We ask at which strain along [1-100] under uniaxial stress the volume per atom of CrMo3N4 (P-3m1) reaches 9.471 Å³, within 0.008 Å³. We answer this with r2SCAN calculations in the unnamed code. Calculations are available only at -1.6, -0.8, 0, +0.8 and +1.6 %.

We start at 0 %. This gives 9.494 Å³. The result to date is too high. The next step follows from the fact that stretching a crystal usually gives it more volume. Setting -0.8 % gives 9.453 Å³. Between -0.8 % and 0 %, two neighbouring settings, the result passes the target of 9.471 Å³. Both results lie outside the tolerance. With 9.453 Å³, -0.8 % is the closer of the two. The target would be reached at roughly -0.45 % on a straight line.